Search over biaxial strain in the (0001) plane for a target density in GaAlN2 (P3m1)

For GaAlN2 (P3m1), the biaxial strain in the (0001) plane is adjusted until the density comes to 4.894 g/cm³, within 0.010 g/cm³. The density is calculated with PET-MAD-S 1.6 in UPET. Runs are available only at -2, -1, 0, +1 and +2 %.

The first setting is 0 %. It gives 4.750 g/cm³. The last result was too low. The next setting was chosen on the side indicated by a known effect. That effect is that stretching a crystal usually lowers its density. With -1 %, the value is 4.822 g/cm³.

From a straight line through the last two runs, the target lies at about -2.0 %. At -2 %, the nearest setting, the result is 4.896 g/cm³. The search finished after three runs. The last result is within the tolerance.